Searching crystals that contain barium for a target band gap

This section looks for a crystal among 13 crystals that contain barium whose band gap is 5.261 eV, within 0.200 eV. Candidates are calculated one after another with GLLB-SC in GPAW 26.7.0. Before these calculations, the crystal structures had been relaxed with PBE. The following table lists the known mean atomic mass of each candidate.

```
candidate	mean atomic mass (u)
Ba2ZrTiO6 (Amm2)	51
Ba2ZrSnO6 (P4/mmm)	58
BaSiN2 (Cmce)	48
BaS (rock salt)	85
Ba2ZnBiSb (Ima2)	134
Ba2Hf2SO5 (Pmmm)	74
Ba2ZrSnO6 (Fm-3m)	58
Ba2MgF6 (P-3m1)	46
BaZrAg2Te4 (Cmm2)	119
BaCdSbF (P4/nmm)	98
Ba2ZrO4 (I4/mmm)	61
BaSrTi2O6 (Imm2)	42
BaTiTe2H2 (Pmm2)	74
```

Earlier results for crystals that contain barium show that those with a higher mean atomic mass mostly have a smaller band gap. This guides the choice of candidates.

1. A first calculation for Ba2MgF6 yields a band gap of 10.646 eV.
2. The result exceeds the target. Moving to a higher mean atomic mass, the next candidate is BaCdSbF (98 u), which gives 0.534 eV.
3. The result falls short of the target. Moving to a lower mean atomic mass, the next candidate is Ba2ZrTiO6 (51 u), which gives 5.131 eV.

That makes it the crystal sought, and the search stops after three runs.